## Identifying, among crystals that contain bismuth, a crystal with a given minimum direct gap

To find which of 17 crystals that contain bismuth reaches a minimum direct gap of 1.6 eV to within 0.2 eV, candidates were calculated in turn using GLLB-SC as implemented in GPAW 26.7.0. All calculations start from geometries that had been relaxed with r2SCAN.

The following table lists the candidates with their previously known mean atomic masses.

```
candidate   structure  mean atomic mass (u)
Cs2NaBiI6       Fm-3m                125.92
Ba2BiSbO6         R-3                 70.14
Ge2Bi2Se5          Cm                106.45
Bi2Se3           Pnma                130.97
Cs2AgBiCl6      Fm-3m                 79.54
ScInBi2O6          R3                 67.37
NaBiF6            R-3                 43.24
KMgBi          P4/nmm                 90.79
Ge2Bi2Te5          Cm                133.47
Cs2AgBiBr6      Fm-3m                106.21
CaMg2Bi2        P-3m1                101.33
NaBiTe2      I4_1/amd                121.79
Bi2TeO6          Cmce                 71.28
NaSn2BiO6        P4mm                 56.54
Na3Bi           Fm-3m                 69.49
Tl3BiSe3          R3m                151.29
Cd4Bi6ICl          C2                155.49
```

For crystals that contain bismuth, earlier calculations indicate that the minimum direct gap is mostly smaller where the mean atomic mass is higher. The search made use of this.

1. A calculation for Ge2Bi2Te5, the first candidate, yields 0.7 eV.
2. The result lies below the target, and the search moves to a lower mean atomic mass. For NaBiTe2 (121.79 u) the calculation yields 1.1 eV.
3. A linear estimate from the two latest results places the target near a mean atomic mass of 107.19 u. The nearest remaining crystal is Ge2Bi2Se5 (106.45 u), which yields 1.0 eV.
4. The value for Ge2Bi2Se5 departs from the expected trend, and the mean atomic mass is therefore not all that counts. Since the value falls short of the target, the next candidate is KMgBi, whose mean atomic mass is lower at 90.79 u. Its result is 1.7 eV.

This crystal is therefore the one that was sought, and the search ended there.